**Finding the biaxial strain in the (001) plane at which SrTiO3 (cubic perovskite) reaches a target band gap**

For SrTiO3 (cubic perovskite), the aim is to find the biaxial strain in the (001) plane at which the band gap comes to 1.80 eV, within 0.01 eV, using PBE calculations in Quantum ESPRESSO 7.5. The crystal structures had been relaxed beforehand with PBEsol. Only the settings 0, +1, +2 and +3 % were available for the runs.

The first run, at 0 %, gives 1.90 eV.

A value that is too high at an end of the range leaves just one direction to go. So the search moves to +2 %. This run gives 1.80 eV.

Since this result is close enough to the target of 1.80 eV, the search ends.